At what pressure does the density of Si2GeC (P-6m2) reach 2.64 g/cm³, within 0.02 g/cm³? We answer this with rVV10 calculations in VASP. The settings open to us are limited to 0, 1, 2 and 3 GPa.

We started at 2 GPa, which gives 2.91 g/cm³.

So far the result is too high, and pressure raises the density. That points to 1 GPa, which gives 2.80 g/cm³.

A straight line through the last two runs reaches the target at about -0.5 GPa. The nearest available setting is 0 GPa, which gives 2.65 g/cm³.

That meets the tolerance, and the search finishes after three runs.